Searching crystals of space group P4/mmm that contain oxygen for a target density

Which of these 10 crystals of space group P4/mmm that contain oxygen has a density of 7.230 g/cm³, within 0.100 g/cm³? We find out by running PET-MAD-S 1.6+D3(BJ) in UPET on one candidate at a time.

For each candidate, the mean atomic mass is already known. Here it is:

| candidate | mean atomic mass (u) |
|---|---|
| K2TaNbO6 | 45 |
| BaTiSO2 | 50 |
| CaTiSO2 | 30 |
| Sr3Hf2SnO9 | 59 |
| Ba2TiSnO6 | 54 |
| Mg3ZnO4 | 25 |
| Ba3TiSn2O9 | 56 |
| BaCaTi2O6 | 37 |
| Ba2ZrHfO6 | 64 |
| K2NbSbO6 | 39 |

For crystals of space group P4/mmm that contain oxygen, earlier results tell us something useful: when the mean atomic mass is higher, the density is mostly higher too. So we let the mean atomic mass steer the search.

The first candidate is Ba3TiSn2O9, which gives 6.874 g/cm³.

That is too low, so we pick a crystal with a higher mean atomic mass: Sr3Hf2SnO9, at 59 u, which gives 7.151 g/cm³.

So this is the crystal we are looking for, and we stop after two runs.